The question was which of 13 crystals of space group Cmmm had a density of 5.602 g/cm³, within 0.200 g/cm³. The density was calculated with LDA in the unnamed plane-wave code, one candidate at a time. For every candidate, the mean atomic mass had been known beforehand. The values are given below.

| candidate | mean atomic mass (u) |
|---|---|
| Ga2AgAs2 | 79 |
| ZrNb3O8 | 41 |
| ZrTiSi2 | 49 |
| ZrSiGe2O8 | 33 |
| ZnGa2As2 | 71 |
| TiTaO4 | 49 |
| NbSbTe4 | 121 |
| HfWO4 | 71 |
| TaW | 182 |
| WSiGe | 95 |
| WMoO4 | 57 |
| Co3NiSi8 | 38 |
| Al2CuRu | 55 |

Earlier results for crystals of space group Cmmm had shown that those with a higher mean atomic mass mostly had a higher density, and this guided the choice.

Starting with NbSbTe4, the calculation gave 6.319 g/cm³. The result exceeded the target, and a candidate with a lower mean atomic mass was chosen, WSiGe at 95 u. This gave 11.349 g/cm³. Contrary to the rule of thumb, WSiGe gave a value further from the target. The mean atomic mass was thus not the only factor, and the search continued. Since the result was too high, the search moved to ZrSiGe2O8, a crystal with a lower mean atomic mass of 33 u. Its value was 5.674 g/cm³. This result met the target of 5.602 g/cm³ within the tolerance, so the crystal sought had been identified after three runs.